## A screen of crystals of space group I-4m2 by effective electron mass

Here the question is which of 12 crystals of space group I-4m2 gives an effective electron mass of 0.18 mₑ. A deviation of 0.02 mₑ is allowed. The effective electron mass is calculated candidate by candidate, using PBEsol in Quantum ESPRESSO.

We start from known values. Earlier calculations give the minimum direct gap of all candidates, listed here.

| candidate | minimum direct gap (eV) |
|---|---|
| Ga3AsP2 | 1.27 |
| ZnCd4Se5 | 0.52 |
| Cd5TeSe4 | 0.34 |
| Al2Ga5InN8 | 1.71 |
| Sc2AlN3 | 2.35 |
| SrLiGaP2 | 0.80 |
| Hf2SiPbO8 | 2.21 |
| CaLiAgS2 | 1.02 |
| Cd3Se2S | 0.58 |
| Al3Sb2P | 0.79 |
| Mg3Hg2Te5 | 0.65 |
| ScNbSi2O8 | 3.16 |

Earlier results for crystals of space group I-4m2 show a trend. Those with a larger minimum direct gap mostly have a larger effective electron mass. This guides the choice.

The first calculation is for Cd3Se2S. It gives an effective electron mass of 0.06 mₑ.

That is too low. So the next crystal should have a larger minimum direct gap. The choice is Al3Sb2P, with a minimum direct gap of 0.79 eV. It gives 0.18 mₑ.

The value lies within the tolerance. The crystal we wanted has been found.